This section determines the biaxial strain in the (100) plane for which Pb2TeS (Pmm2) has a mean nearest-neighbour distance of 3.008 Å, with a tolerance of 0.002 Å. The calculations were done with MACE 0.3.16 at the MACE-MPA-0 level. Permitted settings for the runs: -3, -1.5, 0, +1.5 and +3 %.

Run 1 at +1.5 % gives 3.015 Å.

Given that the present value is too high and that stretching a crystal usually moves its atoms apart, the appropriate next setting is 0 %. It gives 3.007 Å. The result is within the tolerance, so no further runs are needed. Total: two runs.